Among 9 crystals that contain iron, we look for one whose volume per atom comes to 12.1 Å³, allowing 0.2 Å³ either way. We calculate the volume per atom with PBE in VASP, one crystal at a time. The table below lists the mean atomic mass of each candidate, which is already known:

```
candidate	mean atomic mass (u)
Nb2Mn4FeCo (P1)	65.0
V2Fe12Ni9B6 (Fm-3m)	47.1
SmY2Fe2Co7 (R-3m)	71.0
Ho2Fe4Co13 (R3m)	69.4
LuFeO3 (P6_3cm)	55.8
Mn3FeP8 (P2/m)	39.0
Hf6Ga16Fe7 (I4/mmm)	88.9
FeAg3 (Cu3Au type)	94.9
SrFe4Sb12 (Im-3)	104.2
```

When we choose among the candidates, a pattern from earlier results helps. In crystals that contain iron, those with a higher mean atomic mass mostly also have a larger volume per atom.

We start with Nb2Mn4FeCo, whose volume per atom comes out as 13.1 Å³. Since the value exceeds the target, the next candidate should have a lower mean atomic mass. The calculation for V2Fe12Ni9B6, whose mean atomic mass is 47.1 u, gives 9.9 Å³. From a straight line through the two most recent results, we aim for a mean atomic mass of about 59.4 u. The nearest candidate left is LuFeO3, at 55.8 u, and the calculation gives 12.0 Å³. We can stop here: this crystal meets the target of 12.1 Å³.